## The strain along [100] under uniaxial stress at which Au4Br2N3Cl (C2) reaches a target transverse strain

To find the strain along [100] under uniaxial stress for which the transverse strain of Au4Br2N3Cl (C2) is -0.998 % (within 0.100 %), I ran a series of PBE calculations in CP2K. Only -3, -1.5, +1.5 and +3 % can be used as settings.

I started at -1.5 %, which gives 0.510 %. At this point the result was too high. It is known that a crystal that is stretched in one direction usually shrinks across it, so the next run used +1.5 % and gave -0.497 %. A linear estimate from the last two points gives about +3.0 %, so I chose the nearest available setting, +3 %. This yields -0.970 %. The value is within the tolerance, so the search was complete after three runs.